The aim is to find, by calculation with PET-MAD-S 1.6 in UPET, the biaxial strain in the (001) plane for which the density of Ag2Au3Sn (C2/m) equals 13.819 g/cm³ within 0.008 g/cm³. Calculations are available at -1.5, -1, -0.5 and 0 % and at no other settings.

The search opens with a run at 0 %, which gives 13.705 g/cm³. So far the result is too low. It is known that stretching a crystal usually lowers its density, and this points the search toward -0.5 %. The value there is 13.762 g/cm³.

The linear estimate from the last two runs is about -1.00 %, and the nearest available setting, -1 %, yields 13.816 g/cm³. Here the result agrees with the target of 13.819 g/cm³ to within the tolerance, and the search closes after three runs.

Gathered here, in the order of their execution, are all the runs described in this section.

| strain (%) | density (g/cm³) |
|---|---|
| 0 | 13.705 |
| -0.5 | 13.762 |
| -1 | 13.816 |